# Searching crystals that contain vanadium for a crystal with a given formation energy

This report follows a search among 12 crystals that contain vanadium. The target is a formation energy of -2.2042 eV/atom within 0.1000 eV/atom, and we calculate each candidate with r2SCAN in the unnamed plane-wave code.

The following table gives the known mean atomic mass for each candidate.

| candidate | structure | mean atomic mass (u) |
|---|---|---|
| V3Mo5 | Im-3m | 79.1 |
| VW2CN2 | Amm2 | 76.4 |
| SrVO3 | cubic perovskite | 37.3 |
| V2Au4O7 | P-3m1 | 77.1 |
| NbV2Si6 | C222 | 40.4 |
| NbV5C3 | P31m | 42.6 |
| VMoC2 | P-3m1 | 42.7 |
| Zr2VWO8 | Cmmm | 45.4 |
| TaVSe5 | I4mm | 89.5 |
| VW2Si6 | C2/m | 65.2 |
| V6AlSn | Pm-3 | 56.4 |
| VMo2N3 | Cmc2_1 | 47.5 |

The choice follows a trend from earlier results for crystals that contain vanadium: where the mean atomic mass is higher, the formation energy is mostly higher.

The first candidate is Zr2VWO8, and its formation energy comes out at -2.9948 eV/atom. The last value lies below the target, so the next candidate needs a higher mean atomic mass. We choose V6AlSn (56.4 u), which gives -0.1355 eV/atom. By linear estimate from the last two results, the target lies near a mean atomic mass of 48.4 u. The closest remaining candidate, VMo2N3 at 47.5 u, gives -0.7411 eV/atom. With three runs complete, we find no crystal that meets the goal of -2.2042 eV/atom. The data and the guiding rule call for a mean atomic mass from 45.4 u to 47.5 u, and no untried candidate lies in that window. The closest we get is -2.9948 eV/atom, for Zr2VWO8.